## Screening crystals that contain germanium by effective hole mass

Here 10 crystals that contain germanium are searched for an effective hole mass of 0.284 mₑ, within 0.040 mₑ, with one candidate at a time calculated by r2SCAN in the unnamed code. Listed below is the band gap of each candidate, taken from earlier calculations.

```
candidate           band gap (eV)
Ga2GeTe (I-42d)             0.690
Mg2Ge2Sb3P (C2)             0.921
Ti3GeO8 (C2/m)              1.855
GeO2 (Pbcn)                 2.813
Ti2Pt2SiGe (P-4m2)          1.072
Li2ZnGeTe2Se2 (P1)          1.702
Si3Ge3N8 (Pm)               3.871
GeP2H5CI3 (Amm2)            1.134
Si7Ge3 (R3m)                0.742
Si7Ge (Pmm2)                0.715
```

Since earlier results for crystals that contain germanium show a larger band gap mostly going with a larger effective hole mass, the candidates are chosen accordingly.

To begin with, Mg2Ge2Sb3P is calculated and yields 0.168 mₑ. Next, because the value is too low, comes GeP2H5CI3, whose band gap of 1.134 eV is larger. Its result is 0.838 mₑ. By a linear estimate from the last two results, the target corresponds to a band gap of about 0.958 eV. The closest remaining candidate, Ti2Pt2SiGe at 1.072 eV, gives 0.655 mₑ. Taken together, the results so far and the rule guiding the search place the sought crystal at a band gap between 0.921 eV and 1.072 eV. None of the candidates not yet computed falls in that range, so the search closes after three runs without a match. The nearest value came from Mg2Ge2Sb3P, at 0.168 mₑ.